## A target volume per atom among crystals of space group Cc

The aim is to find, among 10 crystals of space group Cc, one whose volume per atom comes to 24.61 Å³, within 0.50 Å³. I ran PBE in GPAW for one candidate at a time. I already had the mean atomic mass of each candidate. The list follows.

\begin{tabular}{lr}
\hline
candidate & mean atomic mass (u) \\
\hline
ZrSiN2O & 32.66 \\
Cu2SnO3 & 48.97 \\
ZnSnAsP & 72.50 \\
SiGe3 & 61.49 \\
Ga2Te3 & 104.45 \\
ReMoO5 & 51.74 \\
SiO2 & 20.03 \\
Ga2Se3 & 75.27 \\
ScAlInN3 & 38.13 \\
Ga2S3 & 47.13 \\
\hline
\end{tabular}

Among crystals of space group Cc, the earlier calculations mostly pair a higher mean atomic mass with a larger volume per atom. I applied this rule only to crystals of space group Cc when choosing the next candidate.

First I calculated Cu2SnO3 and got 14.52 Å³. The result was below the target, so the next run was Ga2Se3, with its higher mean atomic mass of 75.27 u. It gave 26.19 Å³. A straight line through the last two results puts the target at a mean atomic mass of about 71.71 u. Of the candidates left, ZnSnAsP comes nearest with 72.50 u, and it gave 24.65 Å³. That matches the target of 24.61 Å³ within the tolerance, which makes this crystal the one sought. The search took three runs.